# Selecting a crystal from crystals of space group Fm-3m by its density

Which of 9 crystals of space group Fm-3m has a density of 2.952 g/cm³, to within 0.300 g/cm³? To answer this, the density is calculated candidate by candidate with r2SCAN, using VASP.

For every candidate the mean atomic mass is known in advance, and it is given in the table below.

| candidate | mean atomic mass (u) |
|---|---|
| NbAlPb2O6 | 63.0 |
| K2SnBr6 | 75.1 |
| TiVF6 | 26.6 |
| Li3Ga | 22.6 |
| Cs2NaVCl6 | 55.2 |
| FeRu7 | 95.4 |
| La2ScAlSe6 | 82.4 |
| Sr2HfPbO6 | 65.7 |
| AgPb3 | 182.4 |

The choice of candidate follows a trend seen in earlier results for crystals of space group Fm-3m: where the mean atomic mass is higher, the density is mostly higher as well. For Li3Ga, with which the search opens, the result is 2.356 g/cm³. Since the result lies below the target, we turn to a crystal with a higher mean atomic mass, namely TiVF6 at 26.6 u. It gives 2.980 g/cm³. This lies within the tolerance around the target of 2.952 g/cm³, so this crystal is the one sought, found after two runs.